The task is to find the biaxial strain in the (001) plane that brings the volume per atom of BaNi2P2 (I4/mmm) to 18.995 Å³, within 0.030 Å³. Each run is a PBE calculation in GPAW 26.7.0. Only the settings -2, -1, 0, +1 and +2 % are open to us.

The search starts at 0 %, which gives 18.672 Å³. At this point the value is too low. A known fact helps here: stretching a crystal usually gives it more volume. It points the search toward +2 %. The value for +2 % is 19.008 Å³. This meets the target within the tolerance. The search took two runs. An interpolation between runs places exactly 18.995 Å³ at about +1.92 %.